### Search over strain along [001] under uniaxial stress for a chosen minimum direct gap in Si3SnC4 (Amm2)

Aim: find the strain along [001] under uniaxial stress at which Si3SnC4 (Amm2) has a minimum direct gap of 1.38 eV, within 0.01 eV. Calculations with PBE in Quantum ESPRESSO. Settings that can be run are limited to 0, +1.5, +3 and +4.5 %.

Starting at +4.5 %, the result is 1.46 eV.

The starting setting was the end of the available range, and its value was too high. The search can move in one direction only. Next: +3 %, giving 1.42 eV.

A linear estimate gives about +1.5 %. Run at +1.5 %, nearest possible: 1.38 eV.

That meets the target 1.38 eV within tolerance. Search stopped after three runs.